# Finding the share of Sr replaced by Ba at which Sr5CdO6 (Pmmm) reaches a target lattice parameter b

The lattice parameter b of Sr5CdO6 (Pmmm) should come to 5.34 Å, within 0.02 Å. Calculations in VASP with PBEsol show at which share of Sr replaced by Ba this happens. Runs are possible only at 0, 40, 60, 80 and 100 %.

Starting at 100 %, the calculation returns 5.41 Å. The opening run takes an extreme setting. Its value comes out too high, so only the settings on one side stay in play. Next is 60 %, which gives 5.28 Å. A linear estimate places the target at about 78 %. Since 80 % is the nearest available setting, the next run uses it and gives 5.34 Å. The result is close enough to the target of 5.34 Å. The search stops here.